The task was to set the biaxial strain in the (0001) plane so that Zn2CdO3 (P3m1) had a volume per atom of 13.945 Å³, within 0.030 Å³. Calculations with PBE in GPAW 26.7.0 answered it. We could run the calculations at -2, -1, 0, +1 and +2 % and at no other settings.

The first run was at −1 %. It gave 13.560 Å³. The current value was too low. The next step followed from the fact that stretching a crystal usually gives it more volume. We chose 0 %. It gave 13.713 Å³.

The direction was right and the step too short. So we tried +1 %, further on. The value was 13.860 Å³. Fitting a straight line to the last two points gave about +1.6 %. At +2 %, the nearest available setting, the value was 14.001 Å³. +1 % and +2 % were neighbouring settings. The target of 13.945 Å³ lay between their results. Neither result was within the tolerance. The closer one was +2 %, at 14.001 Å³. A straight line between the two results reached the target at about +1.6 %.

Here is the full record of runs, from first to last.

```
strain (%)  volume per atom (Å³)
−1                        13.560
0                         13.713
1                         13.860
2                         14.001
```